Screening crystals that contain gallium for a specified effective hole mass

Among 13 crystals that contain gallium, an effective hole mass of 0.10 mₑ, within 0.01 mₑ, is sought. Each candidate is calculated in turn with r2SCAN+D3(BJ) in VASP.

Earlier calculations give the band gap for each candidate, as follows.

| candidate | structure | band gap (eV) |
|---|---|---|
| GaIn2As2P | I-4m2 | 0.588 |
| Ga3InTe4 | P3m1 | 0.680 |
| Ga6Se5S | Cm | 1.530 |
| Ga3InSe4 | P2_1/m | 1.197 |
| GaIn3Te2SeS | Cm | 0.792 |
| GaAlAs2 | Cm | 1.499 |
| GaIn7Se8 | Cm | 0.810 |
| AlGa2BN4 | Pmm2 | 2.635 |
| AlGa4As4N | I-4m2 | 0.652 |
| Ga6TeSe5 | Cm | 1.272 |
| Ga4TeSe3 | P3m1 | 1.015 |
| Ga8Te2Se3S3 | Cm | 1.301 |
| Ga6Te2Se3S | Cm | 1.208 |

Earlier results for crystals that contain gallium show that a larger band gap mostly goes with a larger effective hole mass. This guides the choice of candidates.

Starting with GaAlAs2 gives an effective hole mass of 0.24 mₑ. This is too high, so the next candidate has a smaller band gap: Ga6TeSe5, with 1.272 eV. It gives 0.31 mₑ. Ga6TeSe5 gives a result further from the target, contrary to the rule of thumb. So more than band gap matters. Since the result is too high, a candidate with a smaller band gap was selected, namely Ga4TeSe3 (1.015 eV), which gives 0.29 mₑ. The value lies above the target, so Ga3InTe4 is chosen for its smaller band gap, 0.680 eV. It yields 0.22 mₑ. Too high. Next is a crystal with a smaller band gap: GaIn2As2P, at 0.588 eV. It gives 0.10 mₑ. This is within the tolerance, and the search stops at this crystal after five runs.